Finding the biaxial strain in the (001) plane that gives Ga3In2Sb5 (I-4m2) a chosen mean nearest-neighbour distance

The task is to find the biaxial strain in the (001) plane that brings the mean nearest-neighbour distance of Ga3In2Sb5 (I-4m2) to 2.710 Å, within 0.001 Å. Each run is a PBEsol calculation in Quantum ESPRESSO. Only the settings 0, +0.8, +1.6 and +2.4 % are open to us.

We begin at 0 %. The result is 2.702 Å. So far the value is too low. We know that stretching a crystal usually moves its atoms apart. The search therefore moves to +1.6 %. The result is 2.718 Å. Draw a straight line through the last two results. It meets the target near +0.80 %. We run the nearest setting, +0.8 %, and get 2.710 Å. This falls within the tolerance. No further runs are needed.

For reference, the next table gathers all of these runs in the order in which they were done.

| strain (%) | mean nearest-neighbour distance (Å) |
|---|---|
| 0 | 2.702 |
| 1.6 | 2.718 |
| 0.8 | 2.710 |